**Exercise: tuning the band gap of ThO2 (Pnma) through the strain along [010] under uniaxial stress**

Problem: at which strain along [010] under uniaxial stress does the band gap of ThO2 (Pnma) reach 3.34 eV, within 0.02 eV? We answer this with calculations using PBEsol in the unnamed plane-wave code. The calculations are limited to the settings -2, -1, 0, +1 and +2 %.

The first run is at 0 %. It gives 3.42 eV. This is too high. One run alone does not tell us which way to go, so we try +1 %. It gives 3.50 eV. From the last two points, a straight line predicts the target at roughly -1.0 %. We choose -1 %, which is closest. The result is 3.33 eV. This is within the tolerance. The search ends here.